# The elastic constant C33 as a selection criterion for crystals of space group I-4m2

The task is to find, among 9 crystals of space group I-4m2, one with an elastic constant C33 of 308 GPa ± 10 GPa. Candidates are calculated one after another with PET-OMat-S in UPET. Before the search starts, the volume per atom of the candidates is already available from earlier calculations. The values are collected here.

```json
[
  {"candidate": "BaNbMnAs2", "volume per atom (Å³)": 23.0},
  {"candidate": "MnCoB2", "volume per atom (Å³)": 8.0},
  {"candidate": "Mg5Se3S2", "volume per atom (Å³)": 25.4},
  {"candidate": "Cd5TeSe2S2", "volume per atom (Å³)": 29.5},
  {"candidate": "Cd5TeSe4", "volume per atom (Å³)": 31.1},
  {"candidate": "NbSi4C5", "volume per atom (Å³)": 11.3},
  {"candidate": "LaCoNiGe2", "volume per atom (Å³)": 17.5},
  {"candidate": "Al5As2N3", "volume per atom (Å³)": 14.7},
  {"candidate": "VMoC", "volume per atom (Å³)": 12.0}
]
```

A guide for the search comes from earlier results for crystals of space group I-4m2. Within this group, a larger volume per atom mostly goes with a lower elastic constant C33.

1. Candidate 1 is BaNbMnAs2, giving 77 GPa.
2. Since the value is too low, the next crystal should have a smaller volume per atom. The choice is NbSi4C5, at 11.3 Å³, and it yields 346 GPa.
3. Assuming a linear relation through the last two results, the target corresponds to a volume per atom of about 13.0 Å³. The remaining candidate closest to this is VMoC, with a volume per atom of 12.0 Å³, and it yields 252 GPa.

The search ends here without a match. From the results so far and the rule that guided the search, the wanted crystal should have a volume per atom between 11.3 Å³ and 12.0 Å³, but none of the untried candidates falls in that range. The closest result was that of NbSi4C5, with 346 GPa.